# Finding the biaxial strain in the (001) plane that gives Fe2Ni (C2/m) a chosen density

The question here is which biaxial strain in the (001) plane gives Fe2Ni (C2/m) a density of 8.632 g/cm³, to within 0.007 g/cm³. Calculations with PBEsol, run in the unnamed code, are used to answer it. Calculations are available only at the following settings: -1, -0.5, 0, +0.5 and +1 %.

Starting at 0 %, the result is 8.688 g/cm³.
So far the result is too high. It is known that stretching a crystal usually lowers its density. The search therefore continues with +0.5 %, and the calculation returns 8.651 g/cm³.
The change was in the right sense but too small. A run further along, at +1 %, returns 8.617 g/cm³.
The target of 8.632 g/cm³ lies between the results for +0.5 % and +1 %, which are neighbouring settings, but neither result is within the tolerance. The closest is +1 %, with 8.617 g/cm³. A straight line between the two results reaches the target at about +0.78 %.

All runs of this procedure are summarised in the following table, in chronological order.

| strain (%) | density (g/cm³) |
|---|---|
| 0 | 8.688 |
| 0.5 | 8.651 |
| 1 | 8.617 |